**A target band gap among crystals that contain bromine**

We ask which of 16 crystals that contain bromine has a band gap of 3.177 eV, within 0.100 eV. We compute the band gap for one candidate at a time with PBE+D3 in VASP 6.6.1. Before computing these properties, we relaxed each structure with PBE+D3(BJ).

The table below lists the known mean atomic mass of each candidate.

```
candidate,mean atomic mass (u)
LiInI2Br2 (P2/m),89
Zn3CdBr2Cl6 (P3m1),57
Au2IBr (Amm2),150
Bi3SbS4Br4 (Pm),100
Bi4BrCl3O4 (Amm2),91
Zn2AsBr (R3m),71
MgZnBr4 (P2/m),68
CdGeBr2O2 (Pmm2),63
ZnCd3Br2Cl6 (P3m1),65
CaCdBr4 (P2/m),79
Bi4AsTe3SeBr (Cm),145
SbSBr (Pnma),78
Bi4AsSe4Br (C2/m),131
Cd2BrCl3 (P3m1),69
Zn2BrCl3 (P3m1),53
BiSb3S4Br4 (Pm),85
```

Among crystals that contain bromine, those with a higher mean atomic mass mostly have a smaller band gap, according to earlier results. The search uses this trend.

We compute SbSBr first and obtain 1.626 eV. The result is too low. We therefore pick a crystal with a lower mean atomic mass: Zn2BrCl3, at 53 u. It gives 3.218 eV. This crystal is therefore the one sought, and the search ends.